Problem: find the biaxial strain in the (001) plane for which the band gap of Mg3BN3 (P4/mmm) equals 1.122 eV within a tolerance of 0.020 eV. Calculations use mBJ in VASP. All structures had been relaxed with HSE06 before these calculations were made. Consider only -2, -1, 0, +1 and +2 %, since runs at any other setting are not possible here.

The run at 0 % returns 1.288 eV. Too high. To learn which way to move, a second run follows at +1 %, giving 1.198 eV. From the last two runs, a linear estimate gives +1.8 %. The run at the nearest setting, +2 %, yields 1.113 eV. The value is accepted. In total, three runs were made.